The search described below seeks the strain along [100] under uniaxial stress at which Fe (I4/mmm) has a volume per atom of 10.536 Å³, within 0.010 Å³, with every run done with SevenNet-0 in SevenNet. Runs are available at -1.6, -0.8, +0.8 and +1.6 % and at no other settings, which means the setting in question can only be one of these.

The search begins at +1.6 %, where the result is 10.772 Å³.

It is known that stretching a crystal usually gives it more volume. With the current value too high, this pointed the search toward +0.8 %, and the run there gave 10.732 Å³.

Since the step was in the right direction yet too small, the next setting, -0.8 %, lies further on. It gives 10.598 Å³.

A straight line through the last two runs reaches the target at about -1.54 %, so the nearest available setting, -1.6 %, is taken next and gives 10.539 Å³.

This satisfies the tolerance, and the search is complete.